This search looks among 15 crystals of space group I4/mmm that contain silver for one with a mean nearest-neighbour distance of 3.025 Å, within 0.020 Å. Candidates are calculated one by one with SevenNet-0 in SevenNet.

The candidates and their known mean atomic masses are listed below.

```
candidate  mean atomic mass (u)
Cd4Ag5                    109.9
Ti2Ag                      67.9
In2Cd5Ag                  112.4
NiCu2Ag                    73.4
Zr2Ag                      96.8
Ag2Te                     114.4
Hf2Ag                     155.0
Ag5Hg4                    149.1
LuAg2                     130.2
Ag                        107.9
In2CdAg5                  110.2
In2Ag                     112.5
MnAl4Ag                    45.1
LiAgS                      49.0
In3Ag                     113.1
```

Among crystals of space group I4/mmm that contain silver, a higher mean atomic mass mostly goes with a larger mean nearest-neighbour distance. This follows from earlier results and guides the search.

We start with NiCu2Ag, which gives 2.634 Å. This is under the target. Next is LuAg2, with a higher mean atomic mass of 130.2 u. The result is 3.020 Å. This matches the target of 3.025 Å. The search stops with this crystal.